Problem: at which biaxial strain in the (001) plane does the density of HfTi2N3 (C2/m) reach 9.06 g/cm³, to within 0.04 g/cm³? We answer this with PBEsol calculations in VASP 6.6.1. Keep in mind that calculations are available only at -3, -1.5, 0, +1.5 and +3 %, so the answer has to be one of these settings.

Starting at 0 %, we find 8.70 g/cm³.

So far the result is too low. Recall that stretching a crystal usually lowers its density. Following that, we try -1.5 % next and obtain 8.88 g/cm³.

Fitting a straight line to the last two results suggests -3.0 %. Rounding to the nearest available setting, we run -3 % and get 9.06 g/cm³.

The result lies within the tolerance, and we are done.